**Searching crystals that contain scandium for a chosen elastic constant C11**

Target: an elastic constant C11 of 361.04 GPa, within 10.00 GPa. The candidates are 11 crystals that contain scandium. We run PET-OMat-S calculations in UPET 0.3.1, one crystal after another. Earlier calculations give the formation energy of each candidate. The table below lists them.

| candidate | structure | formation energy (eV/atom) |
|---|---|---|
| Sc2GeTe | I-42d | −0.52 |
| Sc6SiSnB | P-6 | −0.46 |
| ScGaAu | P6_3mc | −0.74 |
| ScCuSe2 | I-42d | −0.97 |
| Sc7AlN8 | R-3m | −1.85 |
| Sc2Fe17C3 | R-3m | −0.09 |
| Y3Mg4Sc | Im-3m | −0.08 |
| ScTiSi | P4/nmm | −0.69 |
| Y2Sc2GaN5 | R3m | −1.44 |
| Sc2Te2Se | P-6m2 | −1.20 |
| Sc2Ta2Al3 | P6/mmm | −0.32 |

Among crystals that contain scandium, a higher formation energy mostly goes with a lower elastic constant C11. This comes from earlier results. It helps us pick the next candidate. For Sc2Te2Se, the first candidate, we get 76.88 GPa. The value falls short. Sc7AlN8 has a lower formation energy, namely −1.85 eV/atom. We calculate it and get 399.26 GPa. Since the value is too high, we look for a higher formation energy. Y2Sc2GaN5 has −1.44 eV/atom. It gives 316.06 GPa. Result: no match found. The search rule and the data so far put the formation energy of the wanted crystal between −1.85 eV/atom and −1.44 eV/atom. Every remaining candidate falls outside that range. Closest result: Sc7AlN8, 399.26 GPa.